To find the strain along a shortest lattice vector under uniaxial stress for which the minimum direct gap of WMoS4 (single layer) equals 1.849 eV within 0.003 eV, we run a series of WC calculations in FLEUR. The geometries were taken from an earlier relaxation carried out with PBEsol. Runs are only possible at the following settings: -2, -1, 0, +1 and +2 %.

At +1 %, the starting point, the result is 1.780 eV. That falls short of the target, but with one point we cannot say which way to move. A run at -1 % gives 1.840 eV.

We are heading in the right direction but are not there yet. A run at -2 %, further along, gives 1.848 eV. This meets the tolerance, and the search ends here, having taken three runs in total.